### Searching among films with (010) faces for a chosen electron affinity

The search covers 12 films with (010) faces. The target is an electron affinity of 3.98 eV with a tolerance of 0.10 eV, and each candidate is calculated singly with r2SCAN in GPAW 26.7.0.

For each candidate, earlier calculations provide the band gap. They are summarised below.

| candidate | crystal structure | film | band gap (eV) |
|---|---|---|---|
| Tl3AsSe2S(010) | Cm | 4.8 Å | 2.219 |
| BaSnS2(010) | P2_1/c | 12.5 Å | 2.302 |
| ZnSnAsP(010) | Cc | 8.1 Å | 0.825 |
| ZnCdSeS(010) | Pmc2_1 | 21.1 Å | 1.734 |
| InAlN2(010) | Pna2_1 | 10.0 Å | 1.639 |
| GaIn2SbAs2(010) | Cm | 4.3 Å | 1.607 |
| GaIn2Sb3(010) | Imm2 | 6.8 Å | 0.234 |
| KCSN(010) | Pbcm | 13.1 Å | 4.625 |
| In3AsPN(010) | Cm | 6.1 Å | 0.956 |
| Al2GaAs3(010) | Imm2 | 12.2 Å | 1.375 |
| ZnHg2Te3(010) | Imm2 | 13.8 Å | 0.971 |
| Al2InSb3(010) | Imm2 | 13.3 Å | 0.863 |

Earlier results for films with (010) faces show that the band gap and the electron affinity mostly move in opposite directions. This trend guides the choice of candidates. For the first candidate, Tl3AsSe2S(010), the electron affinity is 2.49 eV. This result is too low. A crystal with a smaller band gap is taken next. This is ZnSnAsP(010), with a band gap of 0.825 eV, and it gives 4.43 eV. Drawing a straight line through the two latest results gives a band gap of roughly 1.148 eV. Among those left, ZnHg2Te3(010) lies nearest, at 0.971 eV. It yields 4.22 eV. The target lies below this value. The next crystal should have a larger band gap, and GaIn2SbAs2(010), at 1.607 eV, is chosen. Its result is 3.64 eV. A linear estimate based on the two most recent results suggests a band gap of about 1.234 eV. The nearest remaining crystal is Al2GaAs3(010), whose band gap is 1.375 eV. It gives 4.06 eV. With this result the sought crystal is found. The search is complete.